Finding a suitable ionisation energy among films with (11-20) faces

Among 10 films with (11-20) faces, we search for one whose ionisation energy equals 5.29 eV to within 0.10 eV. Each candidate is calculated in turn with PBE in CP2K. The structures used here had previously been relaxed with LDA.

For each candidate, the table below lists the band gap obtained in earlier calculations.

```
candidate,crystal structure,film,band gap (eV)
ScGaN2(11-20),R-3m,4.6 Å,0.25
InAgAsI(11-20),R3m,8.6 Å,1.36
Al2Ga3As2P3(11-20),R3m,3.9 Å,1.87
Na2YTlF8(11-20),–,"8 Å, Tl at the surface",3.58
Al2InBSb4(11-20),R3m,8.4 Å,0.59
Si2GeC(11-20),P3m1,6.8 Å,0.16
Na2YScF8(11-20),–,"8 Å, Sc at the surface",6.54
YAlO3(11-20),P3m1,9.9 Å,2.92
MgGeO3(11-20),R-3,4.9 Å,2.79
Ga2AsP(11-20),R3m,7.8 Å,1.07
```

Earlier results for films with (11-20) faces show that those with a larger band gap mostly have a higher ionisation energy. This trend guides the choice among the candidates.

A first calculation on Al2Ga3As2P3(11-20) yields 5.71 eV. As the value is too high, the next candidate should have a smaller band gap. For Ga2AsP(11-20), with 1.07 eV, the calculation gives 5.15 eV. A straight line through the last two results puts the target at a band gap of about 1.27 eV. Among the remaining candidates, InAgAsI(11-20) comes nearest, at 1.36 eV, and it gives 5.27 eV. That crystal meets the target within the tolerance, so the search concludes here, having taken three runs.